Using UPET with PET-MAD-S 1.6+D3(BJ), I searched for the pressure at which the mean nearest-neighbour distance of Ca3NCl3 (Pm-3m) comes to 2.644 Å, within 0.001 Å. Calculations were possible at 0, 0.5, 1 and 2 GPa, and at no other settings.

Run 1 at 0.5 GPa comes out at 2.665 Å. The value so far is too high. Since pressure usually brings the atoms closer together, the next run goes to 2 GPa, which gives 2.644 Å. This one is inside the tolerance, and the search ends with two runs.